We sought the biaxial strain in the (0001) plane at which the volume per atom of AlGaSbAs (R3m) reaches 27.489 Å³, within 0.080 Å³, using PET-OMat-S calculations in UPET. Within this study, runs can be made at -2, -1, 0, +1 and +2 % and at no other setting.

A first calculation at 0 % results in 27.058 Å³.

At this stage the result was too low. It is known that stretching a crystal usually gives it more volume, so +1 % was chosen next, giving 27.477 Å³. No further settings were tried, as this value falls within the tolerance. The search thus required two runs.